### Adjusting strain along [111] under uniaxial stress to reach a target volume per atom for Al4Sb3P (P-43m)

This section describes a search for the strain along [111] under uniaxial stress at which the calculated volume per atom of Al4Sb3P (P-43m) equals 27.476 Å³ within 0.020 Å³. All runs used MACE-MPA-0 as implemented in MACE. Runs are available at 0, +1, +2 and +3 % and at no other settings.

The initial setting of 0 % results in 27.184 Å³. The current value is too low. As stretching a crystal usually gives it more volume, the appropriate next setting is +1 %, and this yields 27.329 Å³. From the last two runs, a linear estimate puts the target at approximately +2.0 %. At +2 %, the closest available setting, the value is 27.476 Å³. With the target of 27.476 Å³ now matched within the tolerance, the search ends after three runs.